This search concerns Si3Ge3Sn2 (P3m1): which pressure brings its volume per atom to 22.83 Å³, within 0.10 Å³? Each run is a calculation with LDA in CP2K. Runs may be made at 0, 2, 4 and 8 GPa. No other settings are possible.

The first run, at 0 GPa, gives 23.43 Å³.
It is known that pressure lowers the volume per atom. With the current value too high, this points to 2 GPa as the next setting, which gives 22.80 Å³.
This value meets the tolerance, and no further runs are needed.